Among 10 crystals of space group I4/mmm, one is sought whose transverse speed of sound lies within 0.10 km/s of 2.65 km/s. Each candidate is calculated in turn with MACE-MPA-0 in MACE. The candidates with their known mean atomic mass are as follows.

| candidate | mean atomic mass (u) |
|---|---|
| Sr4Sb2O | 87.14 |
| WSi2 | 80.00 |
| CsRbK2Nb4O12 | 43.01 |
| TaPd3 | 125.05 |
| V4Pd5 | 81.76 |
| Sr4As2O | 73.76 |
| Cr4FeRu3N2 | 59.51 |
| SrGa2Pd2 | 87.98 |
| Sr4Bi2O | 112.06 |
| Pb3Te2S | 151.48 |

Within crystals of space group I4/mmm, the mean atomic mass and the transverse speed of sound have so far tended to move in opposite directions, those with a higher mean atomic mass mostly having a lower transverse speed of sound. This informs the selection.

The calculation of CsRbK2Nb4O12, as first candidate, yields 4.44 km/s. Above target. Next: SrGa2Pd2, higher mean atomic mass (87.98 u). Result: 1.76 km/s. Joining the two latest results by a straight line places the target near a mean atomic mass of 73.05 u. Sr4As2O, with 73.76 u, is the nearest remaining candidate and yields 2.56 km/s. The crystal sought has thus been found, and the search is complete.